Which of 12 crystals of two elements reaches an electronic permittivity of 5.310, within 0.400? To answer this, the electronic permittivity is computed with LDA in Quantum ESPRESSO 7.5 for one candidate at a time. The structures used here were relaxed beforehand with PBE+D3(BJ), a separate method from the one used for the properties. Earlier calculations already provide the minimum direct gap for every candidate, and these values are collected in the following table.

```
candidate	minimum direct gap (eV)
SnS2 (CdI2 type)	1.5
ZnCl2 (R-3m)	4.0
MoSe2 (P6_3/mmc)	1.5
AuBr (P4_2/ncm)	1.4
MoS2 (P6_3/mmc)	1.7
WSe2 (P6_3/mmc)	1.5
CdCl2 (R-3m)	3.3
AuI (P4_2/ncm)	1.5
CdBr2 (R-3m)	2.6
AlCl3 (C2/m)	4.9
CdI2 (R-3m)	1.9
WS2 (P6_3/mmc)	1.8
```

Earlier results for crystals of two elements indicate that a larger minimum direct gap mostly goes with a lower electronic permittivity, and the workflow uses this to choose among the candidates. The search starts with ZnCl2, and the calculation gives 3.691. Since the result lies below the target, a crystal with a smaller minimum direct gap is taken next: CdCl2, at 3.3 eV, which gives 3.627. Against the rule of thumb, the result for CdCl2 lies further from the target than before, so the minimum direct gap does not account for everything. The search proceeds. Since the result lies below the target, a crystal with a smaller minimum direct gap is taken next: CdBr2, at 2.6 eV, which gives 4.354. The linear estimate from the last two results is a minimum direct gap of about 1.7 eV. Among those left, MoS2 lies closest (1.7 eV) and gives 12.951. Since the result lies above the target, a crystal with a larger minimum direct gap is taken next: CdI2, at 1.9 eV, which gives 5.573. This crystal satisfies the target within the tolerance, which ends the search after five runs.